Which of the crystals that contain gallium has the wanted volume per atom

One at a time, 11 crystals that contain gallium are calculated with PBE+D4 in CP2K until one has a volume per atom of 13.422 Å³, within 0.600 Å³. The mean atomic mass of each candidate is already known and is listed below.

```json
[
  {"candidate": "Ga2PN", "structure": "P3m1", "mean atomic mass (u)": 46.1},
  {"candidate": "LiGaO2", "structure": "P6_3/mmc", "mean atomic mass (u)": 27.2},
  {"candidate": "GaInP2", "structure": "P-4m2", "mean atomic mass (u)": 61.6},
  {"candidate": "AlGa3Bi2As2", "structure": "Cm", "mean atomic mass (u)": 100.5},
  {"candidate": "AlGa3As2P2", "structure": "Cm", "mean atomic mass (u)": 56.0},
  {"candidate": "GaInS2", "structure": "P-6m2", "mean atomic mass (u)": 62.2},
  {"candidate": "Al3GaSb4", "structure": "P-43m", "mean atomic mass (u)": 79.7},
  {"candidate": "GaInSbAs", "structure": "Pmm2", "mean atomic mass (u)": 95.3},
  {"candidate": "GaIn6As5P2", "structure": "R3m", "mean atomic mass (u)": 85.4},
  {"candidate": "AlGa2In3Sb6", "structure": "P31m", "mean atomic mass (u)": 103.5},
  {"candidate": "GaS", "structure": "NiAs type", "mean atomic mass (u)": 50.9}
]
```

In earlier results for crystals that contain gallium, the volume per atom was mostly larger where the mean atomic mass was higher. This rule, limited to crystals that contain gallium, informs the selection.

The first candidate is GaInSbAs, with a volume per atom of 28.859 Å³.

That is too high, so next comes a crystal with a lower mean atomic mass: Ga2PN, at 46.1 u. It gives 15.658 Å³.

Above the target, so the search moves to a lower mean atomic mass. LiGaO2, with 27.2 u, gives 11.035 Å³.

The search has come to an end with no match for 13.422 Å³. Judging by the results and the rule behind the search, the mean atomic mass ought to be between 27.2 u and 46.1 u. None of the untried candidates sits in that band. Of those tried, Ga2PN was nearest, with 15.658 Å³.